Target: a bulk modulus of 56.6 GPa within 6.0 GPa, among 10 crystals of space group P2/c. Each candidate is calculated in turn with PBEsol in VASP. Below are the formation energies of all candidates, as calculated earlier.

| candidate | formation energy (eV/atom) |
|---|---|
| NbAlO4 | -2.936 |
| NbInO4 | -2.354 |
| YTaSe4 | -1.104 |
| TaGaO4 | -2.530 |
| ZnWO4 | -1.999 |
| ZnTeO4 | -1.204 |
| ZnWSe4 | -0.192 |
| NbGaO4 | -2.441 |
| ScNbO4 | -3.197 |
| YTaO4 | -3.374 |

Among crystals of space group P2/c, those with a higher formation energy have mostly had a lower bulk modulus in earlier results, which guides the search. For TaGaO4, the first candidate, bulk modulus is 211.6 GPa. The value is above the target, so the next candidate has a higher formation energy. This is ZnWSe4 (-0.192 eV/atom), which gives 59.3 GPa. Done after two runs: ZnWSe4 reaches 59.3 GPa.